This example searches among 12 crystals that contain magnesium. The goal is a minimum direct gap of 1.45 eV, within 0.10 eV. Each run calculates one candidate with PBE+D3(BJ) in SIESTA.

We already know the mean nearest-neighbour distance of every candidate from earlier calculations. The values are as follows.

```
candidate	structure	mean nearest-neighbour distance (Å)
Mg2SeS	P3m1	2.4943
Mg2SbCl	R3m	2.6833
MgZn6O7	Imm2	1.9870
MgF2	Pbcn	1.9904
MgCdS10	C2/m	2.1860
MgZn3Te4	Pmm2	2.6854
MgZn3Se2S2	P3m1	2.3898
Mg4CdSe5	R3m	2.5901
Mg2GeSnO6	R3	1.9760
Mg2GeH2O5	Imm2	1.5396
MgZnTe2	P3m1	2.7066
MgZnO2	R-3m	2.1205
```

To choose, we look at earlier results for crystals that contain magnesium. There, a smaller minimum direct gap mostly goes with a larger mean nearest-neighbour distance.

We start with MgZnO2. The result is 2.93 eV. We are too high. A crystal with a larger mean nearest-neighbour distance should help. MgZn3Se2S2 has 2.3898 Å and gives 1.90 eV. The last two results define a straight line. On it, the target falls at a mean nearest-neighbour distance of about 2.5075 Å. Mg2SeS comes closest, with 2.4943 Å, and gives 2.87 eV. The value for Mg2SeS went away from the target. The mean nearest-neighbour distance is clearly not the only factor. The search continues. We are too high. A crystal with a larger mean nearest-neighbour distance should help. MgZn3Te4 has 2.6854 Å and gives 1.52 eV. So this is the crystal we wanted. The search took four runs.